**Finding the strain along [001] under uniaxial stress that gives Li4AsH (I4_1/a) a wanted minimum optical phonon frequency**

We look for the strain along [001] under uniaxial stress that brings the minimum optical phonon frequency of Li4AsH (I4_1/a) to 73.98 cm⁻¹, allowing a deviation of 0.60 cm⁻¹. The runs are PBEsol calculations carried out in the unnamed plane-wave code. Here the available settings are -2.25, -1.5, -0.75 and 0 %, and results exist for no others.

Starting at −1.5 %, the result is 78.59 cm⁻¹. This is too high, and with a single run it is not clear which way to go, so a second run is made at −0.75 %. It gives 74.28 cm⁻¹. The result agrees with 73.98 cm⁻¹ to within the tolerance, and no further runs are needed.